### The density of FeNi3 (Cu3Au type) as a function of biaxial strain in the (001) plane

At which biaxial strain in the (001) plane does FeNi3 (Cu3Au type) reach a density of 8.97 g/cm³, within 0.01 g/cm³? We answer this with r2SCAN calculations in the unnamed code. Only the settings -1.2, 0, +1.2 and +2.4 % are available for runs.

Starting at 0 %, the calculation yields 8.88 g/cm³.

Next comes −1.2 %, chosen because stretching a crystal usually lowers its density and the value so far is too low. This run gives 8.97 g/cm³. The target of 8.97 g/cm³ is thus met within the tolerance after two runs.